### Crystals of four elements: selection by elastic constant C11

This section searches 12 crystals of four elements for one with an elastic constant C11 of 292.6 GPa to within 10.0 GPa, calculating the elastic constant C11 of each candidate in turn with SCAN in VASP. Earlier calculations give the following values of the formation energy for the candidates.

| candidate | structure | formation energy (eV/atom) |
|---|---|---|
| SrZrAl2O6 | P4/mmm | −3.3318 |
| ZrAl2PbO6 | P4/mmm | −2.8652 |
| Ba2ZrPbO6 | P4/mmm | −2.8013 |
| MgZrAl2O6 | P4/mmm | −3.0439 |
| Ba2ZrSnO6 | P4/mmm | −3.1074 |
| Ba2TiPbO6 | Fm-3m | −2.7207 |
| CaZrAl2O6 | P4/mmm | −3.3258 |
| Al2InAsP2 | I-4m2 | −0.5512 |
| SnPb3Te3Se | P4/mmm | −0.3911 |
| Al2GaAsP2 | I-4m2 | −0.5938 |
| Al3BiSbP | P3m1 | −0.1994 |
| Al2BAsP2 | I-4m2 | −0.3404 |

Trend for crystals of four elements from earlier results: higher formation energy, mostly lower elastic constant C11. The search follows this trend.

1. Run 1: Al2InAsP2, elastic constant C11 146.7 GPa.
2. Since the result falls short of the target, the search turns to Ba2TiPbO6, whose formation energy is lower, at −2.7207 eV/atom. Its result is 289.3 GPa.

This meets the target within the tolerance, and the search among the crystals ends here.